**A target formation energy among crystals that contain niobium**

We look for a formation energy of -0.832 eV/atom, within 0.060 eV/atom, among 12 crystals that contain niobium. One crystal is calculated at a time. The method is PET-MAD-S 1.6, and the program is UPET 0.3.1. The table below lists the volume per atom of each candidate. These values come from earlier calculations.

| candidate | structure | volume per atom (Å³) |
|---|---|---|
| Nb6AsP5 | Cm | 16.2 |
| TaNbMo2As4 | Pm | 17.1 |
| TiNbN2 | C2/m | 10.1 |
| TiNbSi4 | F222 | 14.2 |
| ZrNbMo2N4 | Cmmm | 10.8 |
| Nb3C2 | P-3m1 | 13.1 |
| NbW4 | C2/m | 16.3 |
| Ti3Nb2N5 | R-3m | 10.0 |
| NbZn2 | cubic Laves | 14.8 |
| Hf2TaNbN4 | P3m1 | 11.0 |
| TiTaNbAl5 | P4/mmm | 16.4 |
| Ta3Nb | P4/mmm | 18.2 |

Candidates are chosen with one trend in mind. In earlier results for crystals that contain niobium, those with a larger volume per atom mostly show a higher formation energy.

The search starts with TiNbSi4. The result is -0.543 eV/atom.

The result is above the target. The next candidate should have a smaller volume per atom. That is Nb3C2, at 13.1 Å³, which gives -0.635 eV/atom.

From a straight line through the last two results, the volume per atom should be about 10.7 Å³. ZrNbMo2N4, with 10.8 Å³, is the nearest one left. It gives -0.822 eV/atom.

This crystal meets the target. No further candidates were checked.